This search looks for the biaxial strain in the (110) plane at which the in-plane stress of TiVO4 (I-4m2) comes to −3.19 GPa, within 0.30 GPa. Each run uses SevenNet-l3i5 in SevenNet 0.13.0. Only the values -2, -1, +1 and +2 % can be sampled in the calculations.

The search begins at −1 %, which gives −1.65 GPa. The value so far is too high. We know that more stretching needs more tensile stress. The next run therefore used −2 %. It gave −3.35 GPa. This result lies close enough to the target of −3.19 GPa. The search stops after two runs.